Using LDA in SIESTA, candidates from 12 crystals of space group Pm are calculated one after the other until one has a net spin moment per atom within 0.1 μB of 0.7 μB. The geometries used here come from an earlier relaxation with PBEsol.

Known densities of states near the Fermi level of the candidates, taken from earlier calculations:

```
candidate,DOS within 0.2 eV of the Fermi level (states/eV per atom)
Co3Ni3Si2Ge,0.92
MnFe3B4,0.65
MnAl5Co2NiPt,0.52
MnAl5Co2PtIr,0.46
Fe4CoPd,0.92
CoRu,1.40
MnAl5Co2CuPt,0.57
Fe4CoNi,1.01
MnFe3NiPd,1.33
MnFe4Co,1.28
MnFe3NiPt,1.34
MnAl5Co2AuPt,0.47
```

Guiding the choice: in earlier results for crystals of space group Pm, those with a higher density of states near the Fermi level mostly had a larger net spin moment per atom.

First candidate: Fe4CoNi, with a net spin moment per atom of 2.0 μB. With the value too high, MnAl5Co2PtIr comes next for its lower density of states near the Fermi level of 0.46 states/eV per atom, and it gives 0.1 μB. The two most recent results, joined by a straight line, point to a density of states near the Fermi level of roughly 0.63 states/eV per atom. MnFe3B4, with 0.65 states/eV per atom, is the nearest remaining candidate, and its calculation gave 0.7 μB. This is the crystal we were looking for, so the search stops here.